**Finding a wanted change in volume per atom among arsenic-doped crystals**

Using UPET with PET-OMat-S+D3(BJ), we go through 11 arsenic-doped crystals, one at a time, to find a change in volume per atom of 2.89 % within 0.10 %.

From earlier calculations we already know the distance to the site's neighbours of each candidate:

```
candidate,crystal structure,defect,mean distance to neighbours (Å)
Al2GaIn3N6,Cm,"As-doped, cell of 48 atoms",2.38
AgBC4N4,P-43m,"As-doped, cell of 40 atoms",1.66
W2Mo2TeSe7,Cm,"As-doped, cell of 48 atoms",2.57
WMo3TeSe7,Cm,"As-doped, cell of 24 atoms",2.57
ZnAg2SiO4,Pc,"As-doped, cell of 32 atoms",2.35
WMoSe3S,P3m1,"As-doped, −2% biaxial strain in the (0001) plane, cell of 24 atoms",2.57
Ga2S3,P6_1,"As-doped, cell of 30 atoms",2.44
SiGe,P3m1,"As-doped, cell of 36 atoms",2.44
Ga2TeSe,P-6m2,"As-doped, cell of 32 atoms",2.43
Hf3SeS5,P3m1,"As-doped, cell of 36 atoms",2.63
Mg2Zn2HgSe5,I-4m2,"As-doped, cell of 50 atoms",2.49
```

For arsenic-doped crystals, earlier results suggest a simple guide: a larger distance to the site's neighbours usually comes with a smaller change in volume per atom.

1. The first candidate is As-doped WMoSe3S, with a change in volume per atom of −0.33 %.
2. Since the result is below the target, we pick a crystal with a smaller distance to the site's neighbours, namely As-doped ZnAg2SiO4 (2.35 Å). It gives 2.89 %.

With this result within the tolerance, we have found our crystal after two runs in total.